Among 9 crystals that contain aluminium, which one reaches a band gap of 2.210 eV, within 0.050 eV? We calculate the band gap with HSEsol in VASP 6.6.1, candidate by candidate. The atomic positions and cells had already been relaxed with rVV10. We already know the mean atomic mass of every candidate. It is listed below:

| candidate | mean atomic mass (u) |
|---|---|
| AlB2PN2 (Cm) | 17.9 |
| Al4TeSeS2 (P3m1) | 47.3 |
| BaAlSiH (P3m1) | 48.4 |
| CaAlSiH (P3m1) | 24.0 |
| AlGaSbN (P3m1) | 58.1 |
| AlGaSbAs (P3m1) | 73.3 |
| AlGaSbP (P3m1) | 62.4 |
| AlSiPbH (P3m1) | 65.8 |
| SrAlSiH (P3m1) | 35.9 |

The trend holds within crystals that contain aluminium. Earlier results link a higher mean atomic mass to a smaller band gap in most cases. So the mean atomic mass guides the choice. Starting with AlGaSbN, we obtain 0.000 eV. Below the target, so we move to a lower mean atomic mass. AlB2PN2 (17.9 u) yields 2.177 eV. This crystal is the one sought. The search took two runs.